### The volume per atom of ZrHf6N7 (C2/m) as a function of biaxial strain in the (001) plane: locating a target value

The aim here is to find the biaxial strain in the (001) plane at which the volume per atom of ZrHf6N7 (C2/m) comes to 11.923 Å³, within 0.020 Å³. Each step is a PBE calculation run in CP2K. Calculations are available only at 0, +0.8, +1.6 and +2.4 %, so the answer has to be one of these settings.

Starting at 0 %, we find 11.683 Å³. +1.6 % is the next choice: the value is too low, and stretching a crystal usually gives it more volume. It yields 11.935 Å³. This lies within the tolerance, so 11.923 Å³ counts as reached after two runs in total.